# Selecting among indium-doped crystals by substitution energy

Which of 14 indium-doped crystals has a substitution energy of 2.548 eV, within 0.100 eV? We answer this by calculating the substitution energy of one candidate after another with PBE in VASP. Earlier calculations provide the change in volume per atom of each candidate, listed as follows.

```json
[
  {"candidate": "GaNi", "crystal structure": "CsCl type", "defect": "In-doped, cell of 32 atoms", "change in volume (%)": 1.77},
  {"candidate": "AuSn2", "crystal structure": "Pbca", "defect": "In-doped, cell of 24 atoms", "change in volume (%)": 0.16},
  {"candidate": "Co4Si3Ge", "crystal structure": "R3", "defect": "In-doped, cell of 32 atoms", "change in volume (%)": 2.12},
  {"candidate": "Cu2SnBi", "crystal structure": "P-6m2", "defect": "In-doped, cell of 32 atoms", "change in volume (%)": -0.11},
  {"candidate": "Co2PdPtSi2", "crystal structure": "P-4m2", "defect": "In-doped, cell of 24 atoms", "change in volume (%)": 1.94},
  {"candidate": "Ti2AlN", "crystal structure": "P6_3/mmc", "defect": "In-doped, cell of 32 atoms", "change in volume (%)": 1.22},
  {"candidate": "HfSnO4", "crystal structure": "Pmn2_1", "defect": "In-doped, cell of 24 atoms", "change in volume (%)": 1.55},
  {"candidate": "Si5GeN8", "crystal structure": "Pm", "defect": "In-doped, cell of 28 atoms", "change in volume (%)": 4.89},
  {"candidate": "La2Mg17", "crystal structure": "P6_3/mmc", "defect": "In-doped, cell of 38 atoms", "change in volume (%)": -0.23},
  {"candidate": "AlNi", "crystal structure": "CsCl type", "defect": "In-doped, cell of 32 atoms", "change in volume (%)": 1.95},
  {"candidate": "AlGa3AsP3", "crystal structure": "Amm2", "defect": "In-doped, cell of 32 atoms", "change in volume (%)": 1.55},
  {"candidate": "Al3GaAs3P", "crystal structure": "R3m", "defect": "In-doped, cell of 32 atoms", "change in volume (%)": 1.41},
  {"candidate": "MgFeB4", "crystal structure": "P6/mmm", "defect": "In-doped, cell of 24 atoms", "change in volume (%)": 3.55},
  {"candidate": "CdSO4", "crystal structure": "Pmn2_1", "defect": "In-doped, cell of 24 atoms", "change in volume (%)": 2.52}
]
```

For indium-doped crystals, earlier results indicate that the substitution energy is mostly higher where the change in volume per atom is larger. This trend guides the search.

As the first candidate, In-doped AuSn2 has a substitution energy of 0.036 eV.

Since the result falls short of the target, the next candidate has a larger change in volume per atom. This is In-doped CdSO4 (2.52 %), which gives 0.795 eV.

The value is too low. We therefore turn to In-doped MgFeB4, whose change in volume per atom is larger at 3.55 %, and obtain 2.565 eV.

The search is thus complete after three runs, with this crystal as the result.